# Search for the share of Ti replaced by Hf that gives ZrTi3O8 (C222) the wanted formation energy

Calculations with PBE (VASP) were used to establish which share of Ti replaced by Hf brings the formation energy of ZrTi3O8 (C222) to −3.549 eV/atom, with a tolerance of 0.020 eV/atom. At 0, 33.3, 66.7 and 100 %, and at no other setting, runs could be performed.

Starting at 33.3 %, the calculation yields −3.266 eV/atom. With the result too high and no direction yet known, a second calculation at 66.7 % gives −3.402 eV/atom. Moving in the same direction but further, to 100 %, yields −3.544 eV/atom. At 100 %, the value of −3.544 eV/atom agrees with −3.549 eV/atom within the tolerance.